Which of 11 crystals of space group Cm comes to an effective electron mass of 0.52 mₑ, within 0.02 mₑ? Calculations with r2SCAN in the unnamed plane-wave code, made one candidate at a time, answer this. I took the structures from an earlier relaxation with PBEsol. For each candidate, the band gap was already available from earlier calculations. These values are as follows.

| candidate | band gap (eV) |
|---|---|
| AlGaIn2As3P | 0.990 |
| ZnSiO3 | 1.656 |
| Al2GaInS6 | 1.486 |
| Sc3AlInN5 | 1.573 |
| Al3Ga2InAs5P | 1.522 |
| ZnCd3HgTe5 | 0.939 |
| Si5SnC6 | 1.204 |
| Sc2In4O9 | 2.426 |
| MnCdTeSe | 1.014 |
| GdAl2GaO6 | 3.590 |
| Sc5InO9 | 3.912 |

Earlier results show a tendency among crystals of space group Cm: a larger band gap mostly goes with a larger effective electron mass. This served as a guide for the choice.

A first calculation for Sc5InO9 gave 1.14 mₑ. With the result too high, a smaller band gap was called for, and ZnSiO3 (1.656 eV) came next, giving 0.34 mₑ. I estimated the required band gap at about 2.164 eV with a straight line through the last two points. Sc2In4O9, at 2.426 eV, was the closest match left and gave 0.29 mₑ. Against expectation, Sc2In4O9 moved the value away from the target, and the band gap is therefore not the whole story. With the result too low, a larger band gap was called for, and GdAl2GaO6 (3.590 eV) came next, giving 0.51 mₑ. That places the crystal within the tolerance, and the search among the candidates ended there.